# Finding a crystal with a given density among crystals of space group C222

Among 13 crystals of space group C222, we looked for a density of 8.527 g/cm³, within 0.200 g/cm³. The density was computed with r2SCAN in VASP 6.6.1 for one candidate at a time.

For each candidate, the table gives the known mean atomic mass.

```json
[
  {"candidate": "Si3GeC2", "mean atomic mass (u)": 30.15},
  {"candidate": "Hg6Te4SeS", "mean atomic mass (u)": 152.08},
  {"candidate": "NbAl6W2", "mean atomic mass (u)": 69.16},
  {"candidate": "Al4Cu2AsPSe4", "mean atomic mass (u)": 54.73},
  {"candidate": "ZrHf2NbO8", "mean atomic mass (u)": 55.76},
  {"candidate": "Ti2NbVSi8", "mean atomic mass (u)": 38.69},
  {"candidate": "ZnBe2F6", "mean atomic mass (u)": 21.93},
  {"candidate": "Sn5Pb3", "mean atomic mass (u)": 151.89},
  {"candidate": "Zr2HfTiO8", "mean atomic mass (u)": 44.73},
  {"candidate": "ZrTaNb2Si8", "mean atomic mass (u)": 56.89},
  {"candidate": "Si2SnO6", "mean atomic mass (u)": 30.10},
  {"candidate": "ZrHfTi2Se8", "mean atomic mass (u)": 83.10},
  {"candidate": "AuSn2Sb2", "mean atomic mass (u)": 135.58}
]
```

The choice of candidates followed a trend from earlier results for crystals of space group C222. In these, the mean atomic mass and the density mostly rise together.

1. We began with Zr2HfTiO8, which gives 5.502 g/cm³.
2. To raise the result, we chose AuSn2Sb2, whose mean atomic mass is higher (135.58 u). This gives 8.520 g/cm³.

This crystal meets the target of 8.527 g/cm³, and the search ends.